## Search among films with (100) faces for a specified ionisation energy

From a set of 9 films with (100) faces, a crystal with an ionisation energy of 5.665 eV (tolerance 0.100 eV) is sought. The calculations are carried out with PW91 in VASP 6.6.1, for one candidate at a time. All structures used here were previously relaxed with PBEsol. For each candidate, the band gap is available from earlier work and appears in the table below.

```
candidate       crystal structure    film  band gap (eV)
SiO2(100)                P4_12_12  10.1 Å            2.6
ZrTiO4(100)                  Pmma   9.7 Å            2.2
In3SbP2(100)                I-4m2   8.6 Å            0.7
HfTiO4(100)                 I-4m2   7.8 Å            3.0
AlB2N3(100)                 I-4m2   6.8 Å            1.4
AlNO4(100)                   P2_1  11.6 Å            2.0
Ba2CaB2O6(100)               C2/m  12.6 Å            3.0
Si3C(100)                  Pmn2_1  10.0 Å            0.5
TiO2(100)                  rutile   4.6 Å            3.3
```

For films with (100) faces, previous results show a tendency for the ionisation energy to be higher where the band gap is larger. This is used to guide the search.

1. Calculated first, SiO2(100) gives an ionisation energy of 7.822 eV.
2. Too high, so In3SbP2(100) is tried next, with a smaller band gap of 0.7 eV. Its result is 4.722 eV.
3. The straight line defined by the last two results meets the target at a band gap of approximately 1.3 eV. The next calculation is therefore for AlB2N3(100), whose band gap of 1.4 eV is the closest available, and it gives 5.384 eV.
4. From the last two results, a linear estimate suggests a band gap of about 1.7 eV. The nearest candidate still available is AlNO4(100), with a band gap of 2.0 eV. It returns 7.415 eV.

After four runs, the search is closed without a result. The rule used to select candidates, taken together with the values already computed, places the required band gap between 1.4 eV and 2.0 eV. No untried candidate lies in this range. Of the crystals examined, AlB2N3(100) came nearest, with 5.384 eV.